Tuning GeSnTe2 (R-3m) to a set strain normal to the plane through the biaxial strain in the (11-20) plane

This entry searches for the biaxial strain in the (11-20) plane at which GeSnTe2 (R-3m) has a strain normal to the plane of −1.2 %, within 0.1 %. All runs use PBEsol in the unnamed plane-wave code. Runs are available only at -2, -1, +1 and +2 %.

Run 1 at +1 % gives −0.6 %.

The value so far is too high. Since a crystal that is stretched in a plane usually gets thinner across it, the next setting is +2 %. It gives −1.2 %. This is within the tolerance. The search ends.